The goal is a volume per atom of 19.2 Å³, with a tolerance of 0.7 Å³. We go through 13 crystals of space group P-3m1 one at a time and calculate the volume per atom with PBE in the unnamed plane-wave code. The table below lists the known mean atomic mass for every candidate.

```
candidate   mean atomic mass (u)
Sn3S2                      84.05
MoH3                       24.74
Li3P2                      16.55
Cd3O2                      73.85
In7O                      102.47
In3H2                      69.30
K2Nb2O                     56.00
Si2S3                      30.47
Ti2SiGe2                   53.82
MgHfMo4B12                 39.80
HfH3Cl                     43.39
Hg                        200.59
AlH2                        9.67
```

The choice follows a trend in earlier results for crystals of space group P-3m1: where the mean atomic mass is higher, the volume per atom is mostly larger as well.

We start with HfH3Cl, which gives 12.3 Å³. To bring the result up toward the target, we choose a higher mean atomic mass: Sn3S2 with 84.05 u, giving 25.1 Å³. The last two results suggest, by a linear estimate, a mean atomic mass of about 65.31 u, so the next candidate is In3H2 (69.30 u). Its result is 18.8 Å³. That identifies the crystal in question, which ends the search after three runs.